# Picking one of the crystals of three elements by its elastic constant C44

Here the question was which of 9 crystals of three elements reaches an elastic constant C44 of 40.1 GPa, to within 1.0 GPa. The candidates were done one after another with revPBE+D3(BJ) in CP2K.

Earlier calculations give the formation energy for every candidate, listed here:

```
candidate	formation energy (eV/atom)
RbPbBr3 (cubic perovskite)	-1.479
TlPbBr3 (cubic perovskite)	-1.083
KPbBr3 (cubic perovskite)	-1.422
Al3As2P (P3m1)	-0.437
In2SbP (R3m)	-0.043
Cd5TeSe4 (I-4m2)	-0.457
As2Te2S (R3m)	-0.074
Al2AsP (R3m)	-0.453
CsPbBr3 (cubic perovskite)	-1.540
```

Among crystals of three elements, a higher formation energy has mostly gone with a higher elastic constant C44 in earlier results. I used that to guide the choice.

The first candidate is KPbBr3, and its elastic constant C44 comes out at 3.7 GPa. The value is too low. Going to a higher formation energy leads to Al2AsP at -0.453 eV/atom, which gives 40.5 GPa. This crystal is the answer, since its result is within the tolerance of the target.